**Pressure needed for a given lattice parameter a of CaS (rock salt)**

The question is at which pressure the lattice parameter a of CaS (rock salt) reaches 5.484 Å, within 0.008 Å. Calculations with PBE+D3(BJ) in CP2K answer it. Runs are available only at 0, 1.5, 3 and 6 GPa.

The first run, at 0 GPa, gives 5.637 Å. So far the result is too high. Because pressure usually shortens the lattice parameters, the search moved to 1.5 GPa. That run gave 5.593 Å.

A straight line through the last two results meets the target near 5.2 GPa. The run at 6 GPa gives 5.484 Å. No further runs are needed. The tolerance is met.